Which of these 11 crystals of four elements has a formation energy of -0.48 eV/atom, within 0.09 eV/atom? We calculate the formation energy one candidate at a time with PBEsol in VASP 6.6.1. The table below collects the volume per atom of each candidate, taken from earlier calculations.

| candidate | structure | volume per atom (Å³) |
|---|---|---|
| SrHfC3N6 | R3 | 15.933 |
| CrRhS2O2 | Cmmm | 13.004 |
| Al2InP2N | I-4m2 | 17.631 |
| NbRuCN | P-6m2 | 11.829 |
| ZrTi2CoSi4 | Pm | 14.872 |
| HfTi2VO8 | P422 | 9.676 |
| ZrTaVN3 | P-6 | 10.862 |
| MgTi2NiO6 | R3 | 9.997 |
| Cs6Cu2SO | P-3m1 | 45.585 |
| Y2AlGa2N5 | R-3m | 11.135 |
| Cr3Ag2TeS6 | P-62m | 16.583 |

We lean on earlier results for crystals of four elements, in which a larger volume per atom mostly goes together with a higher formation energy. We began with HfTi2VO8, whose formation energy comes out at -2.97 eV/atom. Since we fell short, the next candidate is Al2InP2N, whose volume per atom is larger at 17.631 Å³. It comes out at -0.48 eV/atom. With that, we have found the crystal we wanted, and no further candidates need checking.